Finding the thickness of a film with (110) faces that gives GaP (zinc blende) a target ionisation energy

We look for the thickness of a film with (110) faces at which GaP (zinc blende) has an ionisation energy of 5.801 eV, within 0.004 eV, and run HSE06@PBE calculations in GPAW to find it. A prior relaxation with PBEsol provides the crystal structures for these calculations. Runs exist only at the following settings: 3.8, 5.8, 7.7 and 9.6 Å.

We start at 9.6 Å and obtain 5.754 eV.

A value that is too low at the outermost setting leaves only one direction open. The search therefore tries 7.7 Å next and obtains 5.800 eV. The result is close enough to the target, and no further run is needed.